**Tuning the minimum direct gap of Ge2SeS (Pmn2_1) by biaxial strain in the (010) plane**

We search for the biaxial strain in the (010) plane that brings the minimum direct gap of Ge2SeS (Pmn2_1) to 1.36 eV within 0.02 eV, using r2SCAN+rVV10 in VASP. Runs are available at -0.8, 0, +0.8 and +1.6 % and at no other setting.

The first run, at 0 %, gives 1.25 eV. The value lies below the target. With only one run, the direction is unclear, so a second run at −0.8 % follows and gives 1.13 eV. Drawing a straight line through the last two results places the target near +0.73 %. We take +0.8 %, the nearest setting we can use, and obtain 1.37 eV. This is within the tolerance, so the search ends.

We collect all runs in the following table, in the order in which they are made.

```
strain (%)	minimum direct gap (eV)
0	1.25
-0.8	1.13
0.8	1.37
```